**Finding the strain along [1-100] under uniaxial stress that gives Ag (R-3m) a chosen transverse strain**

We want to know the strain along [1-100] under uniaxial stress at which Ag (R-3m) has a transverse strain of -0.56 %, to within 0.10 %. The runs below were done with EAM in LAMMPS. Results can be looked up for the settings -3, -1.5, +1.5 and +3 %, but not for any intermediate setting.

The first run, at -1.5 %, gives 0.54 %. The value so far is too high. Since a crystal that is stretched in one direction usually shrinks across it, the next run moves to +3 %, which gives -0.94 %. From a linear estimate based on the last two runs, the target should lie at about +1.8 %. Running at +1.5 %, the closest available setting, gives -0.49 %. With -0.49 % at +1.5 %, the target of -0.56 % is met, after three runs.